The aim is to find, among 13 crystals that contain gallium, one with a band gap of 2.792 eV, within a tolerance of 0.100 eV. The calculations use mBJ in VASP and are done one candidate at a time. All crystal structures were first relaxed with PBEsol, and the calculations were then done on those structures.

Before the search, we already know the mean atomic mass of each candidate, as listed below.

| candidate | mean atomic mass (u) |
|---|---|
| Al2Ga2Bi2O9 (Pbam) | 50 |
| Al10GaInN12 (C2/m) | 26 |
| ScGa2InO6 (R3) | 40 |
| GaInP2 (P-4m2) | 62 |
| AlGa2P3 (Imm2) | 43 |
| LaGaO3 (R-3c) | 51 |
| Lu2GaInO6 (P-3m1) | 63 |
| ScGaN2 (P3m1) | 36 |
| Ga2Cd3O6 (R3m) | 52 |
| AlGaIn2P4 (Cm) | 56 |
| ScGaN2 (R-3m) | 36 |
| GaInSbAs (Pm) | 95 |
| Ga2CuAgSe4 (I-4) | 78 |

In earlier results for crystals that contain gallium, the band gap was mostly smaller when the mean atomic mass was higher. The next candidate is chosen with this in mind.

For the first candidate, ScGa2InO6, the band gap comes out as 4.830 eV. Since the result exceeds the target, the next choice is Lu2GaInO6, whose mean atomic mass of 63 u is higher. It yields 2.830 eV. The search therefore ends with this crystal.